Screening films that contain indium for a target surface energy

The question is which of 11 films that contain indium reaches a surface energy of 0.74 J/m² within 0.06 J/m². Calculations with PET-OMAD-S+D3(BJ) in UPET address one candidate at a time. The table below lists the mean nearest-neighbour distance of every candidate, taken from earlier calculations.

```
candidate         crystal structure    film  mean nearest-neighbour distance (Å)
In2S3(0001)                    R-3c  11.7 Å                                2.545
Al2GaInN4(010)                   Cm   8.1 Å                                1.887
Al5InP6(010)                     Cm   5.9 Å                                2.345
InP(11-20)                 wurtzite  10.4 Å                                2.510
Sc3InN4(010)                   C2/m   8.0 Å                                2.131
AlIn2AsP2(11-20)               P3m1   4.1 Å                                2.424
ScInN2(110)                  P4/mmm   9.1 Å                                2.207
AlGaInN3(11-20)                P3m1   8.1 Å                                1.905
In2O3(10-11)                   R-3c   4.6 Å                                2.067
Al2InP3(11-20)                 P3m1   5.9 Å                                2.360
GaInO3(11-20)                   R3c   7.9 Å                                1.949
```

The choice relies on earlier results for films that contain indium: where the mean nearest-neighbour distance is larger, the surface energy is mostly lower.

Starting with In2O3(10-11), the calculation gives 1.50 J/m².

Above target. Al5InP6(010), whose mean nearest-neighbour distance is larger at 2.345 Å, gives 1.31 J/m².

A candidate with a larger mean nearest-neighbour distance should bring the value down. The next one is In2S3(0001), whose mean nearest-neighbour distance is 2.545 Å, and it gives 0.42 J/m².

A straight line through the last two results puts the target at a mean nearest-neighbour distance of about 2.473 Å. Nearest among those left: InP(11-20) (2.510 Å), giving 0.90 J/m².

In total, four runs were made. The wanted mean nearest-neighbour distance was expected between 2.510 Å and 2.545 Å, judging by the results and the rule that directed the search. The untried candidates all lie outside this range. The closest result belongs to InP(11-20): 0.90 J/m².